**The biaxial strain in the (0001) plane that gives TaNbN2 (P-6m2) a chosen mean nearest-neighbour distance**

The task is to find a biaxial strain in the (0001) plane for TaNbN2 (P-6m2). At that biaxial strain in the (0001) plane, the mean nearest-neighbour distance should be 2.220 Å, within 0.002 Å. Calculations with PBEsol in VASP answer this. The settings at which a calculation may be performed are restricted to -1.5, 0, +1.5 and +3 %.

A first calculation at 0 % gives 2.194 Å.

So far the result was too low. It is known that stretching a crystal usually moves its atoms apart. That pointed to +3 % as the next setting. The run gave 2.219 Å. The target is met within the tolerance. That ends the search after two runs.